We want the volume per atom of MoTeSe (P-3m1) to be 23.68 Å³, within 0.08 Å³, and vary the biaxial strain in the (0001) plane to get there. The calculations use rev-vdW-DF2 in VASP. Only the following settings can be run: -2.4, -1.2, 0, +1.2 and +2.4 %.

We start at 0 % and obtain 22.87 Å³. The value so far is too low. Since stretching a crystal usually gives it more volume, the next setting should lie on the side that corrects this, so the next run uses +2.4 %. It gives 23.70 Å³. This is within the tolerance, so the search stops here. If the runs are interpolated, the value 23.68 Å³ is reached at roughly +2.34 %.